Which of the crystals of space group P-3m1 has the wanted Young's modulus

The target is a Young's modulus of 236.2 GPa, within 10.0 GPa. There are 11 crystals of space group P-3m1 to choose from. Each is calculated in turn with PET-OMAD-S in UPET 0.3.1. Earlier calculations give the formation energy of each candidate. The table lists these values.

```
candidate  formation energy (eV/atom)
BaPb2As2                       -0.411
Si2Sn                           0.164
Ta2NbC3                        -0.672
LaIn2N3                        -0.287
Sc3C2Cl                        -1.072
GaIn2Se3                       -0.417
Y3Zn2Tl                        -0.400
ScInN2                         -0.955
HfMo2N3                        -0.803
TiTa5C6                        -0.754
CaZn2As2                       -0.652
```

Earlier results for crystals of space group P-3m1 show a trend. Those with a higher formation energy mostly have a lower Young's modulus. We use this to guide the choice. We start with Si2Sn, which gives 84.2 GPa. The result is below the target. The next choice is LaIn2N3, with a lower formation energy of -0.287 eV/atom. It gives 237.1 GPa. This crystal is the one we looked for. The search ends here.